The goal is a transverse speed of sound of 2.07 km/s, within 0.10 km/s, among 16 crystals of space group P6_3/mmc. We calculate candidates one by one with PBEsol in VASP 6.6.1.

For each candidate we already know the mean atomic mass, as listed below.

| candidate | mean atomic mass (u) |
|---|---|
| KNbS2 | 49.03 |
| SrLiP | 41.84 |
| Li3N | 8.71 |
| BaAgBi | 151.39 |
| MgHfSi | 76.96 |
| Li2S | 15.31 |
| LiNbO2 | 32.96 |
| SrAuSb | 135.45 |
| KBeSb | 56.62 |
| Zr2RuB | 73.58 |
| Li3As | 23.94 |
| GaBiO3 | 65.34 |
| Li3Sb | 35.65 |
| K3Mo2IO7 | 42.16 |
| KZnP | 45.15 |
| Li3P | 12.95 |

We choose candidates using a trend from earlier results for crystals of space group P6_3/mmc: where the mean atomic mass is higher, the transverse speed of sound is mostly lower.

For BaAgBi, the first candidate, we get 1.77 km/s. The value falls short, and MgHfSi (mean atomic mass 76.96 u, which is lower) comes next, giving 2.76 km/s. Fitting a straight line to the last two results gives about 128.84 u for the mean atomic mass. The closest candidate left is SrAuSb (135.45 u), which yields 1.94 km/s. The search ends here without a match. The results so far and the search rule place the wanted crystal at a mean atomic mass between 76.96 u and 135.45 u, but none of the untried candidates falls in that range. The closest result is that of SrAuSb, at 1.94 km/s.